**Setting the lattice parameter c of HgTe (P3_221) by pressure**

I ran r2SCAN in VASP to find the pressure at which HgTe (P3_221) reaches a lattice parameter c of 10.30 Å. The tolerance was 0.01 Å. Any run would have to use one of 0, 0.5, 1 and 2 GPa.

The first run, at 0 GPa, gives 10.39 Å.

Right now the value is too high. Since pressure usually shortens the lattice parameters, I moved to 0.5 GPa. The value there is 10.33 Å.

The direction was right, the distance too short. The next run, at 1 GPa, gives 10.30 Å.

That is close enough to the target of 10.30 Å, and I stopped there.